Searching crystals that contain gallium for a target minimum direct gap

Using vdW-DF-cx in SIESTA 5.4.2, we calculated the minimum direct gap for one candidate at a time in order to find which of 12 crystals that contain gallium reaches 1.56 eV within 0.10 eV. The structures were not relaxed in this step but had already been optimised with r2SCAN.

The mean atomic mass of every candidate is known in advance and is given in the following table.

<table>
<tr><th>candidate</th><th>mean atomic mass (u)</th></tr>
<tr><td>Al2GaInSbAs3 (P1)</td><td>73</td></tr>
<tr><td>GaBN2 (P3m1)</td><td>27</td></tr>
<tr><td>Al2GaInSbP3 (P1)</td><td>57</td></tr>
<tr><td>Al2GaInO6 (R3)</td><td>33</td></tr>
<tr><td>GaAu2BiO4 (P-3m1)</td><td>92</td></tr>
<tr><td>Sc2Ga2InN5 (Immm)</td><td>41</td></tr>
<tr><td>GaInP2 (P3m1)</td><td>62</td></tr>
<tr><td>GaIn3S4 (I-42m)</td><td>68</td></tr>
<tr><td>Ga3BP2N2 (P-4m2)</td><td>39</td></tr>
<tr><td>GaAl3N4 (Pm)</td><td>26</td></tr>
<tr><td>Sc4AlGaN6 (C2/m)</td><td>30</td></tr>
<tr><td>Al2GaIn2N5 (I-4m2)</td><td>42</td></tr>
</table>

In previous work on crystals that contain gallium, crystals with a higher mean atomic mass were found for the most part to have a smaller minimum direct gap. This observation informed the order in which candidates were examined.

The first candidate, Al2GaInSbAs3, gave a minimum direct gap of 0.45 eV. To raise the value, a candidate with a lower mean atomic mass was selected. Al2GaInSbP3, with 57 u, gave 0.72 eV. Since the value was too low, Al2GaIn2N5 was calculated next, its mean atomic mass of 42 u being lower. The result was 1.11 eV. With the result below the target, the search moved to Al2GaInO6, whose mean atomic mass is lower at 33 u, and obtained 3.44 eV. To lower the value, a candidate with a higher mean atomic mass was selected. Sc2Ga2InN5, with 41 u, gave 1.52 eV. This crystal thus satisfies the target of 1.56 eV and concludes the search.